The aim here is to find the biaxial strain in its plane at which BiSbSe3 (single layer) attains a minimum direct gap of 1.16 eV, to within 0.01 eV. The minimum direct gap is computed with LDA in SIESTA 5.4.2. Calculations are available only at the following settings: -1.2, 0, +1.2 and +2.4 %.

At +1.2 %, the initial run returns 1.06 eV. The value lies below the target. Since one run alone cannot show the direction, we try 0 % next and obtain 1.12 eV. The last two runs, joined by a straight line, point to roughly -0.8 %. At -1.2 %, the closest setting available, the value is 1.18 eV. The search ends without a suitable setting. The target, 1.16 eV, falls between the results for -1.2 % and 0 %, two adjacent settings, and neither lies within the tolerance. The nearer result is that of -1.2 %, at 1.18 eV. Interpolating linearly between them suggests the target would be reached near -0.8 %.